Crystals of space group P4/mmm: picking one by its transverse speed of sound

Among 15 crystals of space group P4/mmm, we want the one that reaches a transverse speed of sound of 2.335 km/s, within 0.060 km/s. We compute the transverse speed of sound with SevenNet-l3i5 in SevenNet 0.13.0, one crystal after another.

Earlier calculations already give the mean nearest-neighbour distance of each candidate, so we list them here.

| candidate | mean nearest-neighbour distance (Å) |
|---|---|
| Mn2ZnCdO4 | 2.268 |
| NaAuO | 2.189 |
| TaAlPb2O6 | 2.111 |
| MnZn2Cu | 2.636 |
| V3Mo | 2.637 |
| CaNb2PbO6 | 2.204 |
| NaEuCd2 | 3.378 |
| Al2Ni9Ge | 2.513 |
| GeSnS2 | 2.831 |
| Ca2ZnCdS4 | 2.774 |
| ScAlSb2 | 2.930 |
| GeSnTe2 | 3.109 |
| Ba2TaCoO6 | 2.161 |
| KLaNb2O6 | 2.199 |
| NbCo2Rh | 2.622 |

We lean on a trend from earlier results. In crystals of space group P4/mmm, the ones with a larger mean nearest-neighbour distance mostly show a lower transverse speed of sound, and that tells us where to look. Our first calculation, for ScAlSb2, gives a transverse speed of sound of 1.778 km/s. The result is below the target, so we go for a smaller mean nearest-neighbour distance. With NbCo2Rh, at 2.622 Å, we get 2.361 km/s. So this is the crystal we are looking for, and we stop after two runs.